### Matching a required volume per atom within a set of crystals that contain titanium

Among 13 crystals that contain titanium, the search looks for one with a volume per atom of 8.825 Å³, within 0.400 Å³. Each candidate is calculated separately with PBEsol in VASP.

The table below gives the known mean atomic mass for every candidate.

| candidate | structure | mean atomic mass (u) |
|---|---|---|
| Zr2TiN3 | P2/m | 45.39 |
| TiPdSn | half-Heusler | 91.00 |
| TiW3CN3 | P3m1 | 81.68 |
| HfTi2PbO6 | P4/mmm | 57.74 |
| TiW3 | C2/m | 149.85 |
| TiCr4C5 | R-3m | 31.59 |
| TiNb3Al2Rh6 | P-3m1 | 83.17 |
| Ti2TaAl5 | P4/mmm | 51.45 |
| TiGeO3 | R-3 | 33.70 |
| TiIn | P4/mmm | 81.34 |
| TiVSi | half-Heusler | 42.30 |
| TiNbC | P3m1 | 50.93 |
| TiTeSe | P3m1 | 84.81 |

The choice of candidate follows a trend from earlier results for crystals that contain titanium: where the mean atomic mass is higher, the volume per atom is mostly larger as well.

The first run, for Zr2TiN3, yields a volume per atom of 11.059 Å³. With the value too high, TiCr4C5 follows, with a lower mean atomic mass of 31.59 u. It yields 8.579 Å³. The result is close enough to the target, and the search stops at this crystal.